Candidates come from a set of 12 films that contain iodine, and PBE calculations in VASP give the electron affinity of each in turn until one reaches 3.30 eV, within 0.10 eV. For each candidate, earlier calculations supply the mean nearest-neighbour distance, shown in the table that follows.

```
candidate       crystal structure                     film  mean nearest-neighbour distance (Å)
Cs2PdI2F4(100)               C2/m                    8.8 Å                                2.391
CsI(110)                rock salt                   13.9 Å                                3.843
KIO4(001)                  I4_1/a                   13.0 Å                                1.978
NaAlAsI(110)                 Fmmm                   14.7 Å                                2.687
Cs2KI3(001)                     –  11 Å, Cs at the surface                                3.598
Mg2AsI(11-20)                 R3m                   11.2 Å                                2.610
KI(110)                 CsCl type                    6.1 Å                                3.640
TlI(110)                rock salt                    7.6 Å                                3.488
CsRb2I3(110)                    –  10 Å, Rb at the surface                                3.908
AgIO4(110)                  I-42m                   11.1 Å                                1.897
LiI(110)                rock salt                    4.3 Å                                2.691
Bi4AsTe4I(010)               C2/m                    8.7 Å                                2.910
```

Earlier results for films that contain iodine show that those with a larger mean nearest-neighbour distance mostly have a smaller electron affinity. This guides the choice of the next candidate.

First, we calculate KIO4(001) and obtain 5.41 eV.

To bring the result down toward the target, we choose a larger mean nearest-neighbour distance: Bi4AsTe4I(010) with 2.910 Å, giving 4.53 eV.

This is too high, so the next candidate has a larger mean nearest-neighbour distance: Cs2KI3(001), at 3.598 Å. It gives 1.15 eV.

Too low, so we turn to TlI(110), whose mean nearest-neighbour distance of 3.488 Å is smaller. It gives 3.33 eV.

That identifies the crystal in question, which ends the search after four runs.